At which biaxial strain in its plane does the maximum zone-centre phonon frequency without LO shift of MoSeS (single layer) come to 361.34 cm⁻¹? The tolerance is 0.80 cm⁻¹. Runs are done with GFN1-xTB in tblite 0.8.0. The available settings are 0, +1, +2 and +3 %. No others can be run.

First setting 0 %. The value comes out as 376.69 cm⁻¹. An extreme setting was used for the first run. The value it gave was too high. The search can only move one way from there. +2 % came next. It gave 366.73 cm⁻¹. The last two points on a straight line give about +3.1 % for the target. The run goes to +3 %, the nearest option, and gives 361.65 cm⁻¹. The value is within the tolerance. The target was 361.34 cm⁻¹. Runs made: three runs.